### Locating a target effective electron mass among crystals of space group R3m that contain phosphorus

An effective electron mass of 0.087 mₑ, within 0.010 mₑ, is sought among 13 crystals of space group R3m that contain phosphorus, calculating the candidates one by one with r2SCAN in VASP 6.6.1. The geometries come from an earlier relaxation with PBE. The minimum direct gap of each candidate, known from earlier calculations, is listed below.

```
candidate    minimum direct gap (eV)
AlIn4P5                          1.2
CaZnPI                           2.2
Al4As3P                          2.5
B2PN                             1.5
Ga2In3AsP4                       0.7
Al4AsP3                          2.6
Al2Ga5As5P2                      1.1
Al2In5As3P4                      0.7
Al5AsP4                          2.7
AlIn4As2P3                       0.7
AlInP2                           1.9
AlGa4P5                          2.1
Al8AsP7                          2.6
```

The choice is guided by earlier results for crystals of space group R3m that contain phosphorus, in which the effective electron mass is mostly larger where the minimum direct gap is larger.

The calculation for CaZnPI, taken first, yields 0.485 mₑ.

Since the result lies above the target, the next candidate should have a smaller minimum direct gap. The choice is Ga2In3AsP4 (0.7 eV), giving 0.067 mₑ.

Since the result is too low, Al2Ga5As5P2 is taken next, with its larger minimum direct gap of 1.1 eV. It gives 0.089 mₑ.

The result meets the target of 0.087 mₑ within the tolerance, so this is the crystal sought.